This search looks for the pressure that gives Al3As2P (Imm2) a maximum zone-centre phonon frequency without LO shift of 450.0 cm⁻¹, within 6.0 cm⁻¹. All runs use GFN1-xTB in tblite. The available settings are 0, 1.5, 3 and 6 GPa. No others can be run.

Run 1, at 0 GPa: 403.9 cm⁻¹.

Run one was at an extreme setting. The value was below the target. Only one direction is left to search. 3 GPa was tried next. Result: 434.9 cm⁻¹.

The value moved toward the target but did not reach it. 6 GPa, further on, gives 462.7 cm⁻¹.

3 GPa and 6 GPa are adjacent settings. Their results bracket the target of 450.0 cm⁻¹. Neither lies within the tolerance. The nearer one is 6 GPa, giving 462.7 cm⁻¹. The target would be reached at about 4.6 GPa on a straight line between them.